Out of 10 crystals that contain zirconium, we want the one with a density of 4.949 g/cm³ within 0.300 g/cm³. The density comes from PET-OMAD-S calculations in UPET, done candidate by candidate. The table below lists the mean atomic mass of each candidate, which is already known.

| candidate | mean atomic mass (u) |
|---|---|
| ZrAgSi2 (P4/nmm) | 63.82 |
| ZrHf3As3C (Amm2) | 107.93 |
| ZrInAu (half-Heusler) | 134.34 |
| ZrSi2Ge2C (Cm) | 50.78 |
| ZrHf3Ta2N6 (C2) | 89.39 |
| Ba2ZrHfO6 (Fm-3m) | 64.04 |
| ZrRuSb (half-Heusler) | 104.68 |
| ZrTiSi2 (Pmmm) | 48.82 |
| ZrHf2N2 (R-3m) | 95.24 |
| ZrSnS4 (I-4) | 56.36 |

To pick candidates we lean on earlier results for crystals that contain zirconium: those with a higher mean atomic mass mostly have a higher density.

We begin with Ba2ZrHfO6 and obtain 7.345 g/cm³. Above target, so we go to ZrTiSi2, whose mean atomic mass is lower at 48.82 u. Result: 5.135 g/cm³. That meets the target of 4.949 g/cm³ within the tolerance, and the search stops here.